**Search for the share of Ga replaced by Al at which Ga5InN6 (Pm) reaches a given formation energy**

For Ga5InN6 (Pm), the share of Ga replaced by Al is varied until the formation energy comes to −0.5405 eV/atom within 0.0400 eV/atom. Runs use UPET with PET-MAD-S 1.6. Each run must use one of the following settings: 0, 40, 60, 80 and 100 %.

The first run, at 40 %, gives −0.8629 eV/atom. The result lies below the target, and a single run gives no direction. The run at 80 % gives −1.1764 eV/atom. The last step went the wrong way, so the next run is at 0 %, on the other side. It gives −0.5437 eV/atom. The tolerance is met, which completes the search after three runs.